Target: a minimum direct gap of 7.48 eV for SiO2 (I-42d), within 0.01 eV. The setting varied is biaxial strain in the (001) plane, and each run uses HSE06@PBE in GPAW. All structures were relaxed with PBE before these calculations. Only the following settings can be calculated: -0.5, 0, +0.5 and +1 %.

At 0 %, the first result is 7.54 eV. This lies above the target, and one point gives no direction. A second run at +1 % returns 7.48 eV. This is within the tolerance, so the search ends.